Using PET-OMAD-S in UPET 0.3.1, I calculate the bulk modulus of 10 crystals of space group Pm-3m one at a time until one reaches 80.8 GPa within 7.0 GPa. The volume per atom of each candidate is known from earlier calculations and is listed below.

```
candidate,volume per atom (Å³)
Na8Se3O,22.79
CsK3H4,24.75
Y3SnC,22.56
Sr4Te3Se,34.49
TaNb3C4,11.00
SrCa3Se4,26.48
Sc3GaPb,24.98
Na4ICl3,25.29
Sc3ZrN4,11.26
Si,15.81
```

For crystals of space group Pm-3m, earlier results link a larger volume per atom to a lower value of bulk modulus in most cases. I pick candidates with this in mind.

The first candidate is CsK3H4, with a bulk modulus of 7.9 GPa.

Too low, so I move to a smaller volume per atom and pick Si (15.81 Å³). The result is 99.3 GPa.

That is too high, so I take a crystal with a larger volume per atom next: Y3SnC, whose volume per atom is 22.56 Å³. It gives 85.0 GPa.

That matches the target of 80.8 GPa within the tolerance, and I stop after three runs.